The aim of this series of runs is to find the biaxial strain in the (100) plane at which the mean nearest-neighbour distance of Ti3VO8 (Cmmm) reaches 1.943 Å, within 0.002 Å. Each run is a PBEsol calculation in VASP 6.6.1. Runs can be carried out at -2.4, -1.2, 0, +1.2 and +2.4 % and at no other settings.

A first calculation at 0 % returns 1.925 Å. The value so far was too low, and since stretching a crystal usually moves its atoms apart, the search moved to +2.4 %, which gave 1.944 Å. The result falls within the tolerance around the target 1.943 Å, which ended the search after two runs. Between the runs, exactly 1.943 Å would correspond to about +2.27 %, as estimated by interpolation.